**A search through crystals of three elements for a wanted transverse speed of sound**

This part of the report searches 16 crystals of three elements for one with a transverse speed of sound of 3.51 km/s, within 0.08 km/s, and the transverse speed of sound of each candidate is calculated in turn with MACE-MPA-0 in MACE.

The mean atomic mass of every candidate is already known and is listed in the table below.

| candidate | structure | mean atomic mass (u) |
|---|---|---|
| CoAuSn2 | P-3m1 | 123.3 |
| SrPd4Pt | Cmmm | 118.1 |
| AlIn5P6 | P-4m2 | 65.6 |
| Hf3Nb2O10 | I4/mmm | 58.8 |
| ScGa5N6 | R3 | 39.8 |
| Mg7ZnSe8 | Cmmm | 54.2 |
| LaTlS2 | R-3m | 101.9 |
| CsPt2S3 | R-3m | 103.2 |
| Si9Ge2Sn | P31m | 43.1 |
| NiCu3Ir4 | P2 | 127.3 |
| Mg3HgO4 | Cm | 42.2 |
| Sc2CdO4 | spinel | 38.0 |
| Si10GeSn | Pm | 39.3 |
| TaCo6Mo | P4/mmm | 78.8 |
| In2AsP | P4/nmm | 83.9 |
| Ga6PN5 | Cm | 43.3 |

Previous results for crystals of three elements reveal a tendency for a higher mean atomic mass to accompany a lower transverse speed of sound, and the candidates were chosen with this in mind.

The first candidate is Hf3Nb2O10, whose transverse speed of sound comes out as 3.27 km/s. Because the last result is too low, Ga6PN5 was taken next, as its mean atomic mass of 43.3 u is lower, and the calculation gives 3.50 km/s. As this falls within the allowed deviation from 3.51 km/s, this crystal is the one that was sought, and the search stopped here.